# Finding a match in formation energy among crystals of three elements

Here's a search through 10 crystals of three elements for a formation energy of -0.44 eV/atom (tolerance 0.04 eV/atom). Each formation energy is a PBE calculation in VASP 6.6.1, done one candidate at a time.

From earlier calculations we already know the mean nearest-neighbour distance of every candidate:

| candidate | structure | mean nearest-neighbour distance (Å) |
|---|---|---|
| GaInAs2 | R-3m | 2.748 |
| HfCuSb | half-Heusler | 2.791 |
| CsBaSb4 | Pm | 3.172 |
| Sc4C3N | Pm-3m | 2.322 |
| MgFeCo2 | P4/mmm | 2.487 |
| Hf6TaC7 | C2/m | 2.292 |
| RbAu3O2 | P-3m1 | 2.341 |
| Sc2CS | P3m1 | 2.214 |
| WSnO5 | Pc | 1.899 |
| MgZn3S4 | Cm | 2.370 |

The earlier results for crystals of three elements point to a trend: a larger mean nearest-neighbour distance mostly goes along with a higher formation energy. That's what guides the choice here.

The first candidate is MgFeCo2, and its formation energy comes out at 0.03 eV/atom. Too high. Moving to a smaller mean nearest-neighbour distance, the next candidate is Sc2CS (2.214 Å), which gives -0.90 eV/atom. The linear estimate from the last two results is a mean nearest-neighbour distance of about 2.349 Å. RbAu3O2 comes closest among those left, with 2.341 Å, and gives -0.42 eV/atom. This crystal fits -0.44 eV/atom, which means the search is over after three runs.